Volume per atom of Al2Ga4P3N3 (P3m1) as a function of biaxial strain in the (0001) plane

Calculations with PBEsol, performed in VASP, are used to determine the biaxial strain in the (0001) plane at which Al2Ga4P3N3 (P3m1) attains a volume per atom of 15.14 Å³, within 0.03 Å³. The admissible settings for a run are limited to -1, 0, +1 and +2 %.

At +1 %, the first run yields 15.35 Å³. At this stage the result was too high. It is known that stretching a crystal usually gives it more volume. Accordingly, the search moved to −1 %, where the calculated value was 14.91 Å³. A straight line through the last two runs reaches the target at about 0.0 %. The nearest available setting, 0 %, gives 15.13 Å³. As this is within the tolerance of the target value, no further runs were made. The search required three runs.